Calculations with r2SCAN in GPAW were performed for one candidate at a time, to identify which of 9 crystals of three elements has a net spin moment per atom of 0.723 μB within 0.040 μB.

For each candidate, the mean nearest-neighbour distance is available from earlier calculations and is given in the following table.

\begin{tabular}{lr}
\hline
candidate & mean nearest-neighbour distance (Å) \\
\hline
KFeF3 (P4/mmm) & 2.21 \\
FeCo2Pd (C2/m) & 2.52 \\
TiNbO4 (I-4m2) & 1.99 \\
MgVF5 (C2/c) & 1.93 \\
NaCrS2 (R-3m) & 2.54 \\
MnAlCo2 (P4/mmm) & 2.45 \\
VAlCo2 (Heusler) & 2.48 \\
KMnF3 (cubic perovskite) & 2.27 \\
ZrVN2 (P4/mmm) & 2.22 \\
\hline
\end{tabular}

For crystals of three elements, earlier results indicate that the net spin moment per atom tends to be larger when the mean nearest-neighbour distance is larger. This was used to select the next candidate.

The first candidate is VAlCo2, with a net spin moment per atom of 0.500 μB. Too low. Moving to a larger mean nearest-neighbour distance, the next candidate is NaCrS2 (2.54 Å), which yields 0.750 μB. This crystal meets the criterion, and the search stops here.